We looked for the biaxial strain in the (001) plane at which the band gap of GeSnSe4 (I-4) comes to 1.286 eV, allowing a tolerance of 0.004 eV. Each run used PBE+D3(BJ) in GPAW 26.7.0. The geometries used here come from an earlier relaxation with PBEsol, not with the method that produced the tabulated values. Bear in mind that we can only look at -0.8, 0, +0.8 and +1.6 %, since those are the settings for which runs can be done here.

The first run, at 0 %, gives 1.233 eV. That is too low, and one run alone does not show which way to move, so a second run was made at +0.8 %. It gives 1.261 eV. A straight-line estimate through the last two runs lands at about +1.51 %. Since +1.6 % is the nearest available setting, that was run next, giving 1.286 eV. This is within the tolerance of the target, so the search stops here after three runs.